**Searching crystals that contain magnesium for a target formation energy**

We screened 13 crystals that contain magnesium for a formation energy of −1.533 eV/atom, within 0.100 eV/atom, by calculating one candidate at a time with WC in SIESTA. Values of the volume per atom from earlier calculations were available for all candidates and are given below.

\begin{tabular}{lrr}
\hline
candidate & structure & volume per atom (Å³) \\
\hline
MgSiO3 & R32 & 8.8 \\
MgAg2 & cubic Laves & 19.0 \\
MgZrN2 & R-3m & 11.5 \\
Mg3Hg3Se2S4 & Cm & 20.2 \\
MgZn2CdS4 & P3m1 & 21.8 \\
MgAl3 & Cmmm & 17.7 \\
MgZnO2 & Cm & 12.0 \\
KMg2Zn2AsO3 & Amm2 & 16.9 \\
Mg3ZnO4 & Pm-3m & 9.6 \\
MgCd3Cu2O6 & P3m1 & 13.4 \\
Mg2Mn3O8 & C2/m & 10.1 \\
Mg3CdF8 & C2/m & 12.2 \\
Mg2Ge5SnO8 & Pm & 13.7 \\
\hline
\end{tabular}

Previous results on crystals that contain magnesium showed the volume per atom and the formation energy mostly rising together, those with a larger volume per atom having a higher formation energy. This guided the search.

First, −2.549 eV/atom was obtained for Mg3ZnO4.

The result fell short of the target, so a candidate with a larger volume per atom was calculated next. For Mg2Ge5SnO8, with 13.7 Å³, the result was −1.510 eV/atom.

The search among crystals ended here, as this candidate matched the target within the tolerance.